Selecting among crystals that contain silicon a crystal with a chosen maximum zone-centre phonon frequency without LO shift

We wish to identify which of 10 crystals that contain silicon comes within 30.00 cm⁻¹ of a maximum zone-centre phonon frequency without LO shift of 915.64 cm⁻¹. Each candidate is calculated separately in SevenNet 0.13.0 with SevenNet-0. Before we begin, we collect the known values of mean atomic mass for all candidates in a table.

```
candidate	mean atomic mass (u)
CoCuSiGe (Pmn2_1)	56
Zn3Ni4Si3 (Pm)	52
HfSiGeSnO8 (I-4m2)	44
TiSiO4 (C222_1)	23
ZrTaSi4 (C2/m)	64
Cd2SiGeN4 (Pc)	48
Ru2SiGe (Heusler)	76
ScAlSi2O7 (C2)	22
Ti2CoPtSi2 (P2_1/m)	68
Si3Sb4 (P6_3)	82
```

It helps to know a trend seen in earlier results for crystals that contain silicon: a higher mean atomic mass usually comes with a lower maximum zone-centre phonon frequency without LO shift. We rely on this trend when picking candidates.

To begin with, we calculate TiSiO4 and find a maximum zone-centre phonon frequency without LO shift of 1141.41 cm⁻¹. Because this is too high, the next run is for HfSiGeSnO8, a crystal with a higher mean atomic mass (44 u). It yields 933.94 cm⁻¹. With this result we have found the crystal we were looking for, and no further candidates need to be examined.